Selection of a crystal by elastic constant C12 from crystals with the rock-salt structure that contain nitrogen

This search looked for an elastic constant C12 of 110 GPa, within 4 GPa, among 9 crystals with the rock-salt structure that contain nitrogen. The elastic constant C12 was computed candidate by candidate with LDA in CP2K 2026.2. Each candidate's formation energy, as obtained in earlier calculations, is given in the following table.

```
candidate  formation energy (eV/atom)
GaN                             -0.36
ScN                             -2.41
LaN                             -1.57
BN                               0.08
InN                             -0.03
AlN                             -1.68
VN                              -1.48
YN                              -2.17
ZrN                             -2.27
```

The search drew on earlier results for crystals with the rock-salt structure that contain nitrogen, in which a higher formation energy mostly coincided with a higher elastic constant C12.

For GaN, the first candidate, the result was 176 GPa. Above target, so the search moved to a lower formation energy: VN (-1.48 eV/atom) gave 178 GPa. VN did not follow the rule of thumb: its result moved away from the target. Factors besides the formation energy played a part, and further candidates were calculated. Since the value exceeded the target, ScN was chosen for its lower formation energy of -2.41 eV/atom. Its result was 108 GPa. This was the crystal sought, and the search for 110 GPa ended after three runs.